The aim is the pressure at which GaB3N4 (Imm2) has a lattice parameter b of 12.33 Å, within 0.08 Å. Runs with r2SCAN+D3(BJ) in VASP 6.6.1 are used to find it. The available settings are limited to 0, 2, 4, 6 and 8 GPa.

A first calculation at 0 GPa yields 13.30 Å. It is known that pressure usually shortens the lattice parameters. The value so far being too high, 2 GPa was chosen next and gave 12.70 Å. By a straight line through the two latest values, the target lies at about 3.2 GPa. At 4 GPa, the nearest setting, the result is 12.30 Å. At 4 GPa, the value 12.30 Å lies within the tolerance, and the search ends after three runs.